The aim was to find the strain along [0001] under uniaxial stress at which the volume per atom of ScGaBi2O6 (R3) reached 13.349 Å³, within 0.007 Å³. This was answered with PBE calculations in CP2K. Only the settings -1.5, -1, -0.5 and 0 % were available for the runs.

At 0 %, the first run gave 13.398 Å³. With the value so far too high, the search moved to the side indicated by the physics, because stretching a crystal usually gives it more volume. The run at -1 % gave 13.307 Å³. A straight line through the last two runs reached the target at about -0.54 %. The nearest setting available, -0.5 %, gave 13.353 Å³. This was within the tolerance, and the search ended after three runs.